Aim: find among 13 crystals with the rock-salt structure one whose mean nearest-neighbour distance is 2.7205 Å, within 0.0400 Å. Candidates are run one by one with rev-vdW-DF2 in Quantum ESPRESSO.

Each candidate's mean atomic mass is already on hand and is given in the table below.

| candidate | mean atomic mass (u) |
|---|---|
| AsS | 53.49 |
| GaSb | 95.74 |
| GeTe | 100.11 |
| TaC | 96.48 |
| NbC | 52.46 |
| BN | 12.41 |
| NaI | 74.95 |
| BiTe | 168.29 |
| TlI | 165.64 |
| GeSe | 75.80 |
| PbSe | 143.09 |
| SnSe | 98.84 |
| HgI | 163.75 |

Earlier results for crystals with the rock-salt structure show that those with a higher mean atomic mass mostly have a larger mean nearest-neighbour distance, which guides the choice here.

We begin with NaI. Its mean nearest-neighbour distance is calculated as 3.2259 Å. That is too high, so a crystal with a lower mean atomic mass is next: BN, whose mean atomic mass is 12.41 u. It gives 1.7525 Å. By a linear estimate the target sits at a mean atomic mass of about 53.50 u, so the next candidate is AsS, with 53.49 u, the nearest of those left. Result: 2.6774 Å. No match found over three runs. The search rule, taken with the results to date, points to a mean atomic mass between 53.49 u and 74.95 u for the crystal we are after. None of the candidates not yet tried lies in that interval. The closest was AsS, at 2.6774 Å.